### Screening crystals of three elements for a target longitudinal speed of sound

The search looked for a longitudinal speed of sound of 5.73 km/s, within 0.20 km/s, among 11 crystals of three elements. Each candidate was calculated in turn in SevenNet at the SevenNet-0 level.

Earlier calculations had given the mean nearest-neighbour distance for each candidate, listed in the table below.

| candidate | mean nearest-neighbour distance (Å) |
|---|---|
| Co6WMo (P4/mmm) | 2.54 |
| Ga3AlN4 (Pm-3m) | 2.11 |
| Ti4TeO3 (P-6m2) | 2.27 |
| Hf2N2O (I4/mmm) | 2.03 |
| Fe2NiCu (R-3m) | 2.49 |
| SnPb2Se3 (P-3m1) | 3.08 |
| KSbO2 (R-3m) | 2.48 |
| VCrB2 (Cm) | 1.98 |
| Pb4SeS3 (Pm-3m) | 3.03 |
| YbPd3Pt2 (Cmmm) | 2.74 |
| Hf2GeN4 (R3m) | 2.02 |

For crystals of three elements, earlier results indicated that the longitudinal speed of sound was mostly lower where the mean nearest-neighbour distance was larger. This rule guided the search. Pb4SeS3 was calculated first. Its longitudinal speed of sound was 3.23 km/s. Since the value fell short of the target, the next candidate was KSbO2, with a smaller mean nearest-neighbour distance of 2.48 Å. Its result was 4.43 km/s. Too low. The search moved to a smaller mean nearest-neighbour distance and chose Ga3AlN4, at 2.11 Å, which gave 8.16 km/s. A straight line through the last two results put the target at a mean nearest-neighbour distance of about 2.35 Å. Of the remaining candidates, Ti4TeO3 came nearest, at 2.27 Å, and it gave 5.71 km/s. The search ended here, since this was the crystal that had been sought.